## Identifying a crystal with a prescribed electron affinity among single layers

Calculations with LDA in SIESTA are used to find, among 10 single layers, a crystal with an electron affinity of 4.01 eV, within 0.05 eV. The candidates are treated one at a time. The calculations were performed on crystal structures that had first been relaxed with PBE+D3(BJ). Previous calculations have established the band gap of each candidate. The table below presents these values.

| candidate | band gap (eV) |
|---|---|
| In4Se3S | 1.651 |
| W5Se4S6 | 1.848 |
| Re3Se4Cl | 1.176 |
| Al2SeS | 1.958 |
| CaAsTe3 | 0.719 |
| Ga8Se7S | 2.009 |
| ZrCl2 | 0.988 |
| ZrSe3 | 0.219 |
| Mo3Se2S4 | 1.702 |
| ScSbTe3 | 0.390 |

The choice of candidates draws on earlier results for single layers, which indicate that a larger band gap mostly goes together with a smaller electron affinity.

For CaAsTe3, the first crystal considered, the electron affinity comes out as 5.08 eV. To lower the result, a candidate with a larger band gap is selected, namely Mo3Se2S4 (1.702 eV). It yields 4.21 eV. The straight line defined by the last two results reaches the target at a band gap of approximately 1.928 eV. The next calculation is therefore made for Al2SeS, whose band gap of 1.958 eV is closest, and gives 4.02 eV. The deviation from the target lies within the tolerance. This crystal is accordingly the one sought, found after three runs.